Which of 10 tungsten vacancies in crystals that contain silicon has a defect formation energy of 4.1 eV, within 0.1 eV? The defect formation energy is calculated with PET-MAD-S 1.6 in UPET 0.3.1, one candidate at a time. The following table lists the maximum shift of a host atom for every candidate, taken from earlier calculations.

| candidate | crystal structure | defect | max. shift of a host atom (Å) |
|---|---|---|---|
| WMoSi2Ge2 | P4mm | W vacancy, cell of 23 atoms | 0.07 |
| TiWSi4 | F222 | W vacancy, cell of 35 atoms | 0.14 |
| TaW2Si6 | Fmmm | W vacancy, cell of 26 atoms | 0.05 |
| TiNbW2Si4 | Pmm2 | W vacancy (next to 6 Si, 4 Ti and 2 W), cell of 31 atoms | 0.10 |
| WSiC2 | P3m1 | W vacancy (site 2 of 3), cell of 47 atoms | 0.11 |
| TaW3Si8 | Pmmm | W vacancy (site 1 of 2), cell of 23 atoms | 0.04 |
| W2Si3Ge | Cmmm | W vacancy (next to 10 Si), cell of 23 atoms | 0.04 |
| W3Si5Ge | Fmm2 | W vacancy (next to 3 Ge and 7 Si), cell of 26 atoms | 0.21 |
| WSiGe | Cm | W vacancy (next to 8 Ge and 2 Si), cell of 35 atoms | 0.14 |
| WSi2 | P6_222 | W vacancy, cell of 26 atoms | 0.09 |

For tungsten vacancies in crystals that contain silicon, earlier results link a larger maximum shift of a host atom to a lower defect formation energy in most cases. The choice of the next candidate follows this trend.

First comes the W vacancy in TiWSi4. Its defect formation energy is 2.9 eV. To raise the result, a crystal with a smaller maximum shift of a host atom is taken: the W vacancy in WMoSi2Ge2 (0.07 Å). Its result is 2.7 eV. The rule of thumb fails for the W vacancy in WMoSi2Ge2, whose result moved away from the target. The maximum shift of a host atom does not settle the matter alone. Since the value lies below the target, the W vacancy in TaW3Si8 is chosen next for its smaller maximum shift of a host atom of 0.04 Å. It yields 4.1 eV. This is the crystal that was looked for, and the search stops here.